### Which of the crystals with the Heusler structure had the wanted maximum zone-centre phonon frequency without LO shift

Which of 9 crystals with the Heusler structure had a maximum zone-centre phonon frequency without LO shift of 288.04 cm⁻¹, within 9.00 cm⁻¹? The maximum zone-centre phonon frequency without LO shift was calculated for one candidate at a time with PBEsol in VASP.

Below are the candidates together with their volume per atom, as found in earlier calculations.

```
candidate  volume per atom (Å³)
YInAg2                   20.333
HfPt2Sn                  17.714
ZrCdAg2                  18.440
ScAlCu2                  14.421
CrBe2Co                   9.261
SrCaHg2                  28.077
FeOs2Sn                  14.798
MgIr2Si                  13.324
Ta2ZnMo                  16.128
```

Among crystals with the Heusler structure, a larger volume per atom had mostly gone together with a lower maximum zone-centre phonon frequency without LO shift in earlier results. The search made use of this.

1. FeOs2Sn was calculated first. Its maximum zone-centre phonon frequency without LO shift came to 216.04 cm⁻¹.
2. The result fell short, so a crystal with a smaller volume per atom came next. MgIr2Si, at 13.324 Å³, gave 381.42 cm⁻¹.
3. Joining the last two results with a straight line suggested a volume per atom near 14.156 Å³. ScAlCu2, at 14.421 Å³, was the nearest remaining choice and gave 287.23 cm⁻¹.

That was close enough to 288.04 cm⁻¹, so this crystal was the one the search had been looking for. It took three runs.